I ran PBEsol in VASP 6.6.1 to find the biaxial strain in the (001) plane at which Mo2N (I4_1/amd) reaches a density of 9.66 g/cm³. The tolerance was 0.01 g/cm³. At the moment the only settings I can compute are -1.5, -1, -0.5 and 0 %.

At -1 %, the first result is 9.77 g/cm³. Right now the value is too high. Since stretching a crystal usually lowers its density, I moved to 0 %. The value there is 9.67 g/cm³. This one is within the tolerance. The search is finished.